This part of the data set records a search for the biaxial strain in the (0001) plane that brings the volume per atom of GeSb4Te7 (P-3m1) to 34.042 Å³, to within 0.070 Å³, using calculations with rVV10 in VASP 6.6.1. The settings available for runs are -2.4, -1.2, 0, +1.2 and +2.4 %, and each run uses exactly one of them.

At -2.4 %, the starting point, the calculation yields 32.577 Å³. The result up to here was too low. Given that stretching a crystal usually gives it more volume, the appropriate next setting was 0 %, and it gave 33.330 Å³. Drawing a straight line through the two most recent results puts the target at about +2.3 %. The closest setting that can be used is +2.4 %, which gives 34.050 Å³. With this the search was complete, since the result is within the tolerance.